The question considered here is which biaxial strain in the (100) plane brings the in-plane stress of BaMnSb2 (I4/mmm) to −1.043 GPa, to within 0.200 GPa. It is answered by calculations in VASP 6.6.1 with PBEsol. Runs were possible at -2.4, -1.2, +1.2 and +2.4 % only, and the discussion below is confined to these settings.

The search begins at +1.2 %, where the result is 0.907 GPa. At −2.4 %, the calculation gives −1.989 GPa. This setting was selected because the preceding value was too high and because more stretching needs more tensile stress. From the last two runs, a linear estimate gives about −1.2 %. Of the available settings, −1.2 % lies closest, and it yields −0.930 GPa. The deviation from the target is within the tolerance. The search is accordingly complete after three runs.